This entry records a search over number of layers for GeS (Pnma). The target is a minimum direct gap of 1.310 eV, within 0.005 eV, and each run is a rev-vdW-DF2 calculation in Quantum ESPRESSO. The available runs cover 1, 2, 3 and 4 layers and nothing in between.

The run at 3 layers comes out at 1.325 eV. The value is too high. With a single run I cannot tell the direction, so I make a second run at 4 layers, which gives 1.312 eV. This result meets the target within the tolerance, and two runs were enough.